This search seeks the pressure for which the lattice parameter a of MgGa2O4 (spinel) equals 8.3699 Å within 0.0070 Å. All runs are GFN1-xTB calculations in tblite 0.8.0. Only the settings 0, 1.5, 3 and 6 GPa are available for calculation.

At 0 GPa, the first run yields 8.5158 Å. The search has so far given a value that is too high. We used the fact that pressure usually shortens the lattice parameters to choose the next setting. That setting is 3 GPa. The result is 8.4386 Å. The last two runs, joined by a straight line, point to about 5.7 GPa. The closest available setting, 6 GPa, gives 8.3711 Å. This result matches the target of 8.3699 Å within the tolerance. The search ends here, after three runs.